### Control of mean nearest-neighbour distance in Ni3SiGe (Cmcm) by shear strain between [001] and [100]

For Ni3SiGe (Cmcm), the shear strain between [001] and [100] is varied until the calculated mean nearest-neighbour distance equals 2.299 Å within 0.001 Å. All runs use PBEsol in VASP. Only the following settings can be evaluated: 0, +1.5, +3 and +4.5 %.

The first run, at +1.5 %, gives 2.316 Å.

This is above the target. As a single run does not show in which direction to move, a second run is made at 0 %. It gives 2.320 Å.

The previous change moved away from the target. A run on the other side, at +3 %, gives 2.310 Å.

The previous step moved toward the target without reaching it. A run further on, at +4.5 %, yields 2.300 Å.

This is within the tolerance of the target, and the search ends.